Finding the strain along [0001] under uniaxial stress at which Ba2CuClO2 (R-3m) reaches a target volume per atom

Which strain along [0001] under uniaxial stress gives Ba2CuClO2 (R-3m) a volume per atom of 25.24 Å³? We accept results within 0.01 Å³. The calculations use UPET with PET-MAD-S 1.6. The choice is limited to 0, +0.5, +1 and +1.5 %. A run at a setting in between is not possible.

The first run, at 0 %, gives 25.14 Å³.
With the value too low, and knowing that stretching a crystal usually gives it more volume, we choose +0.5 %. This run gives 25.19 Å³.
Fit a straight line to the last two points. It predicts the target at about +1.00 %. So we try +1 %, which gives 25.24 Å³.
The result lies within the tolerance of the target value. We stop.